For B6AsP5 (Cm), we look for the shear strain between [001] and [010] at which the band gap equals 1.83 eV within a tolerance of 0.01 eV. The answer is found by running mBJ calculations in VASP 6.6.1 at several settings. Structural relaxation was done in a separate, earlier step with r2SCAN, and the values here were computed on the resulting structures. Because runs are possible only at 0, +1.12, +2.25 and +3.38 %, any setting outside this list lies beyond what the data set can address.

The first run, at 0 %, gives 1.89 eV. The search began at one end of the settings, where the result turned out too high. Only one direction was left open after that, and the following run, at +2.25 %, gave 1.73 eV. Drawing a straight line through the two most recent results puts the target at about +0.8 %. The closest setting that can be used is +1.12 %, which gives 1.82 eV. This is within the tolerance of the target, so the search ended here after three runs.